## Search among crystals that contain phosphorus for a wanted volume per atom

Calculations with PBE in ABINIT 10.8.3 were run one candidate at a time to find which of 11 crystals that contain phosphorus had a volume per atom of 23.91 Å³, within 0.20 Å³. Before the search, the mean atomic mass of every candidate was already known. The values are listed here.

| candidate | mean atomic mass (u) |
|---|---|
| AlIn2P3 (P3m1) | 58.3 |
| In2SbP (P-4m2) | 95.6 |
| Al2AsP (P3m1) | 40.0 |
| Al5GaP6 (P3m1) | 32.5 |
| InBAsP (R3m) | 57.9 |
| NaPF6 (Fm-3m) | 21.0 |
| GaInP2 (P-4m2) | 61.6 |
| AlGa3In2As3P3 (P1) | 65.3 |
| InBP2 (P3m1) | 46.9 |
| GaP (wurtzite) | 50.3 |
| Al4SbAsP2 (Cm) | 45.8 |

The choice of the next candidate followed earlier results for crystals that contain phosphorus, in which a higher mean atomic mass was mostly accompanied by a larger volume per atom.

The calculation for the first candidate, NaPF6, gave 15.67 Å³.

Because the last result was too low, GaInP2, with a higher mean atomic mass of 61.6 u, was calculated next and gave 23.62 Å³.

A linear estimate based on the last two results gave a mean atomic mass of about 63.1 u. AlGa3In2As3P3, with 65.3 u, came nearest of the candidates left and gave 24.01 Å³.

This crystal met the requirement, and no further candidates were checked.